For Cu3Pt (C2/m), we look for the biaxial strain in the (100) plane that brings the mean nearest-neighbour distance to 2.5625 Å, within 0.0040 Å. Each setting is calculated with MACE-MPA-0, using MACE 0.3.16. The available settings are -2.25, -1.5, -0.75 and 0 %. Runs at other values are not possible.

At -2.25 % the result is 2.5545 Å. So far the result is too low. From physics we know that stretching a crystal usually moves its atoms apart. Following that, the next run is at -0.75 %, which gives 2.5886 Å. Since the results at -2.25 % and -0.75 % bracket the target, we try -1.5 %, which lies in between, and get 2.5724 Å. The search ends without a match. The target 2.5625 Å lies between the results for -2.25 % and -1.5 %, which are neighbouring settings, but neither result is within the tolerance. The closer one is -2.25 %, with 2.5545 Å. A straight line between the two results reaches the target at about -1.91 %.